Problem: at which thickness of a film with (010) faces does the surface energy of HfTiN (Cmmm) reach 2.55 J/m², within 0.01 J/m²? Calculations with PBE in GPAW answer this. Runs can be done only at 3.8, 7.5, 11.3 and 15.1 Å.

At 3.8 Å, the first run gives 2.46 J/m².

Result of the first run: too low, at an extreme setting. That leaves the settings on one side only. Next: 11.3 Å, which gives 2.57 J/m².

Between 3.8 Å and 11.3 Å the result crosses the target, so the next run is at 7.5 Å. It gives 2.55 J/m².

The search therefore ends here, after three runs, with a result close enough to 2.55 J/m².